# Screening crystals of space group Pccn that contain oxygen by band gap

Of 8 crystals of space group Pccn that contain oxygen, we looked for one with a band gap of 5.489 eV to within 0.100 eV, calculating the band gap with PBEsol in VASP for one candidate at a time.

The table below lists the mean nearest-neighbour distance of each candidate from earlier calculations.

```
candidate	mean nearest-neighbour distance (Å)
P2O3	1.6432
Y2O3	2.1959
SiO2	1.6159
Bi2O3	2.1294
As2O3	1.8393
GeO2	1.7314
CO2	1.3651
SnO2	1.9546
```

Earlier results for crystals of space group Pccn that contain oxygen showed that those with a larger mean nearest-neighbour distance mostly had a smaller band gap, and this guided the choice.

The search began with SnO2, at 0.509 eV. The value fell short of the target, so we moved to a smaller mean nearest-neighbour distance and took SiO2 (1.6159 Å), which gave 5.549 eV. This was the crystal being looked for, and the search ended there.